I looked for the pressure at which Ag (fcc) has a Drude plasma energy of 9.48 eV, within 0.02 eV. The runs used LDA in Elk. The structures were relaxed with PBEsol before these calculations. Keep in mind that the settings are limited to 0, 5, 10, 15 and 20 GPa.

At 0 GPa, the result was 9.21 eV. The first run used a setting at one end of the range, and its value was too low. So only settings on one side are left. Next I tried 5 GPa. It gives 9.36 eV.

Drawing a straight line through the last two points gives about 9.0 GPa. The closest I could run was 10 GPa, which gave 9.48 eV. This lies within the tolerance of the target. The search took three runs.